At which biaxial strain in the (001) plane does the in-plane stress of InCuSe2 (I-42d) reach 0.54 GPa, within 0.05 GPa? To answer this, calculations with PET-OMat-S+D3(BJ) in UPET are run at several settings. Runs can be made at -1, -0.5, +0.5 and +1 %, but not at values in between or beyond these.

The first run, at +0.5 %, gives 0.26 GPa. The result up to this point is too low. It is known that more stretching needs more tensile stress, so the setting has to be shifted accordingly, and with +1 % the calculation gives 0.51 GPa. This lies within the tolerance of the target, so the search ends here.